### Screening crystals that contain indium by volume per atom

Which of these 13 crystals that contain indium has a volume per atom of 28.1 Å³, within 0.6 Å³? I calculate the volume per atom one candidate at a time, with SCAN in VASP.

I already have the mean atomic mass for each candidate. It is listed here:

| candidate | structure | mean atomic mass (u) |
|---|---|---|
| In2Si | antifluorite | 85.9 |
| AlIn | CsCl type | 70.9 |
| Al3Ga2InP2N4 | Cm | 37.8 |
| AlInSbAs | R3m | 84.6 |
| In2SbAs | P3m1 | 106.6 |
| In3As2N | Immm | 84.7 |
| SrMg2AlIn | I4mm | 55.6 |
| Al3GaInP5 | R3m | 42.0 |
| AlIn | P4/mmm | 70.9 |
| Ti4InGeC2 | P-6m2 | 50.4 |
| InAs | wurtzite | 94.9 |
| GaInSbP | P3m1 | 84.3 |
| InAsS2 | P-6m2 | 63.5 |

Previous results for crystals that contain indium link mean atomic mass and volume per atom. Those with a higher mean atomic mass mostly have a larger volume per atom, and I choose on that basis.

1. I begin with Ti4InGeC2 and get a volume per atom of 14.0 Å³.
2. Too low a result was obtained, and the next candidate, In2SbAs, was picked for its higher mean atomic mass of 106.6 u. Its result is 31.5 Å³.
3. The last two results, joined by a straight line, point to a mean atomic mass of about 95.7 u. I pick InAs, at 94.9 u, and get 28.3 Å³.

That matches 28.1 Å³, so the search ends here.